Which of 13 films with (110) faces has an electron affinity of 3.500 eV, within 0.100 eV? We calculate the electron affinity for one candidate at a time with HSEsol in VASP. Before these calculations, we relax all crystal structures with PBE. Earlier calculations give the band gap of each candidate, as listed below.

```
candidate       crystal structure                     film  band gap (eV)
AlCuS2(110)                 I-42d                    7.6 Å          2.922
CdSe(110)             zinc blende                    6.6 Å          2.288
BSb(110)              zinc blende                    3.7 Å          1.541
CsRbI2(110)                     –  11 Å, Rb at the surface          4.274
GaCuSe2(110)                I-42d                   10.1 Å          1.869
NaLaO2(110)              I4_1/amd                   10.2 Å          3.070
TiPtSi(110)          half-Heusler                    8.3 Å          0.525
InAs(110)             zinc blende                    8.7 Å          1.348
AlP(110)              zinc blende                    3.9 Å          3.036
Ge6P2N4O3(110)                  –    9 Å, P at the surface          1.208
NaAgO(110)           half-Heusler                    8.1 Å          1.053
LiGaTe2(110)                I-42d                    9.1 Å          2.552
SnS(110)                     Pnma                    3.8 Å          1.546
```

The choice follows a trend in earlier results for films with (110) faces: where the band gap is larger, the electron affinity is mostly smaller.

The first candidate is InAs(110), with an electron affinity of 4.019 eV.

The result lies above the target. We move to a larger band gap and take GaCuSe2(110) (1.869 eV), which yields 4.109 eV.

The result for GaCuSe2(110) moves away from the target, against the rule of thumb, so the band gap does not decide the outcome alone. The search continues. Since the value is too high, the next choice is LiGaTe2(110), with a larger band gap of 2.552 eV. The calculation returns 3.655 eV.

From a straight line through the two latest points, the target lies at a band gap of about 2.785 eV. Among the rest, AlCuS2(110) with 2.922 eV is closest. It returns 3.562 eV.

With this result, the crystal matches the target, and the search finishes.